The goal is the biaxial strain in the (001) plane at which Fe2CoPd (P4/mmm) has a mean nearest-neighbour distance of 2.5078 Å, to within 0.0004 Å. Runs use PBE in the unnamed plane-wave code. Only the settings -4.5, -3, -1.5 and 0 % are available for runs.

A first run at 0 % yields 2.5176 Å. So far the result is too high. It is known that stretching a crystal usually moves its atoms apart, so −3 % is the next setting to try. It gives 2.5088 Å. Still short of the target, so we continue in the same direction to −4.5 % and get 2.5078 Å. The result lies within the tolerance, and the search ends after three runs.